Finding the thickness of a film with (11-20) faces at which MgZnTe2 (P3m1) reaches a wanted electron affinity

I want the thickness of a film with (11-20) faces at which MgZnTe2 (P3m1) has an electron affinity of 3.40 eV, to within 0.02 eV. To find it, I run PBE calculations in VASP. For the calculations, I am limited to 4.5, 6.7, 8.9 and 11.2 Å.

Starting at 11.2 Å, I get 3.46 eV.

Starting from the extreme setting gave a value that is too high, so I move inward to 8.9 Å. The result is 3.40 eV.

This satisfies the tolerance, so no further run is needed.